The task is to find the share of Si replaced by Ge that brings the volume per atom of CuPdSi4 (R-3m) to 18.1 Å³, within 0.1 Å³, using PBE in the unnamed plane-wave code. Our options for the calculation are 0, 25, 50, 75 and 100 %. Any answer has to be one of these.

We start at 50 % and get 16.9 Å³. Too low, then. With a single point there's no telling which direction helps, so we try 0 % and get 15.7 Å³. That step went the wrong way, so we go to the other side, 75 %, and get 17.5 Å³. We moved toward the target but fell short. Continuing in the same direction to 100 % gives 18.1 Å³. So we are within the tolerance of the target and can stop here.